Search for Cu2SiS3 (Cmc2_1): at what biaxial strain in the (010) plane is the band gap equal to 1.083 eV, within 0.010 eV? Each run is a PBEsol calculation in GPAW 26.7.0. Geometries were not relaxed here. They were taken from a relaxation with r2SCAN. Runs are available only at 0, +0.75, +1.5 and +2.25 %.

The search starts at 0 %. The result is 1.177 eV. Since the first value was too high and came from an end setting, the search can only move one way. It moves to +1.5 %, which gives 0.998 eV.

A linear estimate from the last two runs puts the target at about +0.79 %. The next run is at +0.75 %, the nearest setting. Result: 1.089 eV. That is close enough to 1.083 eV. Search done after three runs.